Using PBE in GPAW 26.7.0, I looked for the pressure at which the density of MgF2 (fluorite) equals 3.622 g/cm³ to within 0.040 g/cm³. The settings available to me were limited to 0, 4, 8 and 16 GPa.

My first run, at 8 GPa, gives 3.544 g/cm³.
So far the value was too low. It is well established that pressure raises the density, so the next setting to try was 16 GPa, and it gave 3.733 g/cm³.
Neither 8 GPa nor 16 GPa comes close enough, even though these neighbouring settings bracket the target of 3.622 g/cm³. Of the two, 8 GPa gets nearer, with 3.544 g/cm³. Drawing a straight line between their results, I estimate the target would be reached at about 11.3 GPa.